For Zn2HgTe2Se (P3m1), the question is what biaxial strain in the (0001) plane gives a mean nearest-neighbour distance of 2.586 Å, within 0.001 Å. Runs at different settings were calculated in GPAW with PBE+D3. It should be kept in mind that runs are possible only at -3.6, -2.4, -1.2 and 0 %.

The search starts at −2.4 %, where the result is 2.567 Å.

The current result is too low. From physics it is known that stretching a crystal usually moves its atoms apart. Following this, the next run used 0 % and gave 2.586 Å.

This is within the tolerance of the target, so the search ends here.